The question addressed was at which pressure the density of MgSiO3 (Cm) attains 3.64 g/cm³, within 0.02 g/cm³. It was answered by r2SCAN calculations performed with VASP 6.6.1. For this search, computations are limited to the settings 0, 2.5, 5 and 10 GPa.

The first run, at 0 GPa, gave 3.29 g/cm³. A value that is too low has been obtained up to this point. Since pressure raises the density, the setting 5 GPa is selected next, and the result is 3.54 g/cm³. The direction of the last step was correct, but a larger change was required. At 10 GPa, 3.65 g/cm³ was obtained. The tolerance is met, and the search is concluded with three runs in total.